We want to find the biaxial strain in the (0001) plane at which ZnS (wurtzite) has a basal-plane lattice thermal conductivity at 300 K of 35.2 W/(m K), to within 0.3 W/(m K), using PET-OMAD-S calculations in UPET. Calculations are available only at the following settings: -0.75, 0, +0.75 and +1.5 %.

The first run, at 0 %, gives 40.6 W/(m K). This is too high, and from one run alone we cannot tell which way to go. A second run at +0.75 % gives 38.5 W/(m K).

A straight line through the last two runs reaches the target at about +1.93 %. The nearest available setting is +1.5 %, which gives 35.1 W/(m K). With that, the target is met within the tolerance, and the search ends.

To summarise the procedure, the runs are set out below in the order in which they were carried out.

| strain (%) | basal-plane lattice thermal conductivity at 300 K (W/(m K)) |
|---|---|
| 0 | 40.6 |
| 0.75 | 38.5 |
| 1.5 | 35.1 |